**Matching a desired density of states near the Fermi level within a set of films that contain vanadium**

We look for a crystal among 12 films that contain vanadium whose density of states near the Fermi level is 1.19 states/eV per atom, to within 0.03 states/eV per atom. Each candidate is calculated in turn with PBEsol, using Quantum ESPRESSO 7.5.

For each candidate, the mean nearest-neighbour distance is already known from previous calculations. The values are:

| candidate | crystal structure | film | mean nearest-neighbour distance (Å) |
|---|---|---|---|
| VPt2(010) | Immm | 9.4 Å | 2.62 |
| VCoSi(100) | Pnma | 11.8 Å | 2.31 |
| VWMoSi6(100) | Fmm2 | 6.7 Å | 2.52 |
| Sc2V(11-20) | P-6m2 | 4.7 Å | 2.63 |
| VN(11-20) | WC type | 6.8 Å | 1.97 |
| V2CoSe4(010) | C2/m | 5.0 Å | 2.32 |
| VPtSi(110) | – | 8 Å, Si at the surface | 2.44 |
| NbVO4(100) | I-4m2 | 7.7 Å | 1.90 |
| NbVC(11-20) | P3m1 | 7.5 Å | 2.01 |
| TiVO4(100) | Cmmm | 9.7 Å | 1.85 |
| TiVN2(110) | P4/mmm | 6.2 Å | 2.00 |
| NbVCO(11-20) | R3m | 4.6 Å | 2.01 |

Earlier results for films that contain vanadium show that those with a larger mean nearest-neighbour distance mostly have a higher density of states near the Fermi level. This guides the choice of the next candidate.

We start with V2CoSe4(010), which gives 0.58 states/eV per atom.

The result lies below the target. We therefore move to a larger mean nearest-neighbour distance and calculate Sc2V(11-20) (2.63 Å), which yields 1.52 states/eV per atom.

A straight line through the last two results places the target at a mean nearest-neighbour distance of about 2.52 Å. The closest remaining candidate is VWMoSi6(100) (2.52 Å), which gives 0.87 states/eV per atom.

From a linear estimate through the last two results, the target lies near a mean nearest-neighbour distance of 2.57 Å. The closest remaining candidate is VPt2(010), at 2.62 Å, which gives 1.17 states/eV per atom.

This crystal therefore meets the requirement, which completes the search.